Which of 10 crystals of space group P1 has a band gap of 0.588 eV, to within 0.100 eV? We calculate the band gap with LAK in VASP 6.6.1, one candidate at a time. The atomic positions and cell shapes come from an earlier relaxation with PBE.

We start from the mean atomic mass of the candidates, known in advance and given in the following table.

| candidate | mean atomic mass (u) |
|---|---|
| Pd4AsP3Br4 | 76.1 |
| AlGa2In3N6 | 49.6 |
| Ta2Nb2As3P | 100.4 |
| RbKIn2B2P4H2O18 | 26.3 |
| GaInAs2 | 83.6 |
| Na2BiSbO4 | 55.1 |
| Si3GeC2S2O2 | 27.7 |
| ZrHf2SnSe8 | 99.9 |
| ZrSi2GeN4O2 | 30.8 |
| Al2CuAgSe2S2 | 55.9 |

We let earlier results for crystals of space group P1 guide the choice. In those, a higher mean atomic mass mostly came with a smaller band gap. The search opens with RbKIn2B2P4H2O18. Its band gap is 4.827 eV. The result is above the target. We therefore try ZrHf2SnSe8, with a higher mean atomic mass of 99.9 u, and obtain 0.570 eV. That is close enough to the target of 0.588 eV, so this crystal is our answer.